## Finding the thickness of a film with (001) faces that gives Na2SO4 (Fddd) a target minimum direct gap

At what thickness of a film with (001) faces does the minimum direct gap of Na2SO4 (Fddd) come to 4.359 eV, within 0.004 eV? To find out, we ran LDA calculations in CP2K at several settings. Before these calculations, all structures were relaxed with PBE. The settings open to us are 6.2, 9.4, 12.5 and 15.6 Å, and no runs are possible in between.

A first run at 15.6 Å comes out at 4.441 eV. The first run used the setting at the very end of the range, and its result came out too high. That leaves only the settings on one side of it, so the next run used 9.4 Å, which gave 4.384 eV. The direction is right but the step was too small. Going further to 6.2 Å gives 4.360 eV. The result is within the tolerance, which completes the search after three runs.

For reference, all of these runs are collected here in the order in which they were made.

| thickness (Å) | minimum direct gap (eV) |
|---|---|
| 15.6 | 4.441 |
| 9.4 | 4.384 |
| 6.2 | 4.360 |